Al4CuPt (P4/mmm): setting the density with the pressure

At what pressure does the density of Al4CuPt (P4/mmm) come to 6.135 g/cm³, within 0.020 g/cm³? Calculations with PBE in VASP answer this. The available settings are limited to 0, 2, 4 and 6 GPa.

At 0 GPa, the first calculation yields 5.925 g/cm³. Our current value is too low, and pressure raises the density. The search therefore moves to 2 GPa, which gives 6.036 g/cm³.

The last two runs, joined by a straight line, put the target at roughly 3.8 GPa. At 4 GPa, the closest setting to that, the result is 6.139 g/cm³. The search is complete after three runs. The setting 4 GPa gives 6.139 g/cm³, which meets the target of 6.135 g/cm³.